Search for a prescribed maximum zone-centre phonon frequency without LO shift among crystals that contain selenium

This search identifies, among 9 crystals that contain selenium, a crystal whose maximum zone-centre phonon frequency without LO shift equals 209.6 cm⁻¹ within 4.0 cm⁻¹, calculating one candidate at a time (rVV10, the unnamed code).

The volume per atom of each candidate is known from earlier calculations, as listed below.

| candidate | volume per atom (Å³) |
|---|---|
| SnSe (Pnma) | 28.85 |
| InSe (P-6m2) | 30.66 |
| W2Te3Se (P3m1) | 25.22 |
| As2Se3 (Pnma) | 25.75 |
| WSe2 (R3m) | 21.38 |
| NbSe2 (R3m) | 22.81 |
| InSbSe3 (R3m) | 27.36 |
| Mo4Te3Se3S2 (P3m1) | 22.39 |
| HfTiSe6 (Pm) | 23.12 |

The choice is guided by earlier results for crystals that contain selenium: those with a larger volume per atom mostly have a lower maximum zone-centre phonon frequency without LO shift.

For Mo4Te3Se3S2, the first candidate, the maximum zone-centre phonon frequency without LO shift is 391.4 cm⁻¹. The result exceeds the target. Next is InSe, with a larger volume per atom of 30.66 Å³, which yields 211.3 cm⁻¹. This crystal fulfils the requirement, and the search is complete after two runs.